# Searching crystals that contain phosphorus for a wanted maximum zone-centre phonon frequency without LO shift

We looked for a crystal with a maximum zone-centre phonon frequency without LO shift of 536 cm⁻¹, give or take 20 cm⁻¹, among 15 crystals that contain phosphorus. Candidates were calculated one by one with PBEsol in the unnamed code.

Here is the bulk modulus for each candidate, taken from earlier calculations.

| candidate | structure | bulk modulus (GPa) |
|---|---|---|
| In3SbAsP | Cm | 53.68 |
| Al3GaP2N2 | P3m1 | 113.41 |
| In2AsP | I-42d | 60.77 |
| Ga2AsP | Pmn2_1 | 76.79 |
| B4PN3 | P3m1 | 259.95 |
| Al4PN3 | P3m1 | 150.70 |
| BaCd2P2 | P-3m1 | 58.26 |
| VWPC | R3m | 242.62 |
| Sc3GaP4 | Cm | 68.80 |
| BeAl2SiP4 | I-42m | 90.96 |
| AlIn6Sb4P3 | R3m | 51.71 |
| GaNi7P2 | I4/mmm | 209.18 |
| LaScP | I4/mmm | 74.38 |
| GaIn3Sb2P2 | Cmm2 | 54.97 |
| Nb2P3 | P-6m2 | 156.44 |

Among crystals that contain phosphorus, a higher bulk modulus has mostly gone with a higher maximum zone-centre phonon frequency without LO shift in earlier results, and the search uses that as a guide.

First up is Al4PN3. Its maximum zone-centre phonon frequency without LO shift comes out at 744 cm⁻¹. The result is above the target, so the next candidate should have a lower bulk modulus. BeAl2SiP4, with 90.96 GPa, comes out at 550 cm⁻¹. This crystal is the one we were after, and the search ends.